The task: find, among 10 crystals of two elements, a crystal whose band gap is 1.97 eV within 0.09 eV. We run PBEsol in GPAW, one candidate at a time. Structure relaxation was done first, with r2SCAN, and the values here build on those structures. This table gives the known mean atomic mass for every candidate.

\begin{tabular}{lr}
\hline
candidate & mean atomic mass (u) \\
\hline
Si7Ge (Amm2) & 34 \\
MnSe (zinc blende) & 67 \\
NbCu5 (P6\_322) & 68 \\
CoGe (P2\_13) & 66 \\
Mo5Si3 (P6\_3/mcm) & 71 \\
TiO2 (Pbca) & 27 \\
Sn3P4 (P-43m) & 69 \\
BaC2 (I4/mmm) & 54 \\
Sc2O3 (R-3c) & 28 \\
Na2Te (antifluorite) & 58 \\
\hline
\end{tabular}

We can use what is known for crystals of two elements. In earlier results, those with a higher mean atomic mass mostly had a smaller band gap, so that is how we pick. First up is Sn3P4, which gives 0.85 eV. Since that is too low, we choose Na2Te, with a lower mean atomic mass of 58 u, and obtain 2.03 eV. That matches the target 1.97 eV within the tolerance, so this is the crystal we wanted.